# Crystals of three elements: selection by band gap

The band gap of 14 crystals of three elements is calculated one by one with GLLB-SC (GPAW) until one reaches 2.263 eV within 0.200 eV. Input structures: relaxed with PBEsol.

Mean atomic mass of each candidate, already known:

| candidate | structure | mean atomic mass (u) |
|---|---|---|
| ZnGa2O4 | spinel | 38.4 |
| ZrTi3O8 | C222 | 30.2 |
| Ga3AlN4 | I-42m | 36.5 |
| Si3Ge5Sn2 | C2 | 68.5 |
| B2PN | I-42d | 16.7 |
| Mg4Te3Se | Cm | 69.9 |
| Al3InP4 | Pm | 40.0 |
| Ga3As2P | Cm | 65.0 |
| Sr3PbSe4 | Pm-3m | 98.2 |
| Ge2SnO6 | C222 | 40.0 |
| RbAlO2 | Fd-3m | 36.1 |
| Li4PCl | R-3m | 15.7 |
| Ca3BiN | Pm-3m | 68.6 |
| AgHS | Pmc2_1 | 47.0 |

Among crystals of three elements, those with a higher mean atomic mass have mostly had a smaller band gap in earlier results, so the search uses mean atomic mass as a guide.

Began with B2PN, which gives 3.588 eV. Above target, so higher mean atomic mass next: Ga3AlN4, mean atomic mass 36.5 u, gives 3.816 eV. Ga3AlN4 moved the result away from the target, against the rule of thumb. Mean atomic mass does not decide alone. Search continues. Since the value was too high, Ga3As2P was calculated next, its mean atomic mass of 65.0 u being higher. The result was 1.586 eV. From the last two results, linearly, target at mean atomic mass ≈ 56.3 u. AgHS comes closest with 47.0 u and gives 2.124 eV. This crystal fits. No further candidates checked.